### Finding the share of Sb replaced by As at which Sb (R-3m) reaches a target volume per atom

The aim here is to find the share of Sb replaced by As at which the volume per atom of Sb (R-3m) equals 28.247 Å³ to within 0.500 Å³. The calculations use PBE as implemented in VASP. Calculations are available only at 0, 37.5, 62.5, 75 and 100 %.

A first calculation at 100 % yields 22.667 Å³. A value that is too low at the extreme setting of the range leaves only one direction open. The search continued with 62.5 % and obtained 26.003 Å³. From a linear estimate through the last two points, the target lies at about 37 %. The next run therefore uses 37.5 % and gives 28.463 Å³. The value falls within the tolerance, which ends the search after three runs.